Using the unnamed code with PBE, we calculate the defect formation energy of 10 tin vacancies, one at a time, until one reaches 1.08 eV within 0.20 eV. We start from the outward shift of the neighbours of the candidates, as found in earlier calculations.

| candidate | crystal structure | defect | mean outward shift of neighbours (Å) |
|---|---|---|---|
| SiGeSnN4 | Pm | Sn vacancy (site 1 of 2), cell of 27 atoms | -0.22 |
| SiGe2Sn | Pm | Sn vacancy (site 1 of 3), cell of 23 atoms | -0.40 |
| Si5Ge3Sn6 | Cm | Sn vacancy (site 6 of 6), cell of 27 atoms | -0.68 |
| ZrPdSn | half-Heusler | Sn vacancy, cell of 23 atoms | 0.02 |
| Ge2Sn3 | R-3m | Sn vacancy (next to 4 Sn), cell of 29 atoms | -0.53 |
| Si2GeSnC2 | P3m1 | Sn vacancy, cell of 23 atoms | 0.05 |
| Si2GeSn | R3m | Sn vacancy, cell of 51 atoms | -0.54 |
| Ni3Cu2AgSn2 | Cmmm | Sn vacancy (site 1 of 2), cell of 31 atoms | -0.10 |
| SiGe4Sn3 | Cm | Sn vacancy (site 3 of 3), cell of 31 atoms | -0.32 |
| Ba2ZrSnO6 | Fm-3m | Sn vacancy, cell of 39 atoms | 0.10 |

Since earlier results for tin vacancies mostly pair a larger outward shift of the neighbours with a higher defect formation energy, we choose candidates accordingly. The first candidate is the Sn vacancy in SiGe2Sn, with a defect formation energy of 1.99 eV. To bring the value down, the search moves to a smaller outward shift of the neighbours and takes the Sn vacancy in Ge2Sn3 (-0.53 Å), which gives 1.23 eV. This crystal fits the search, and no further candidates need to be checked.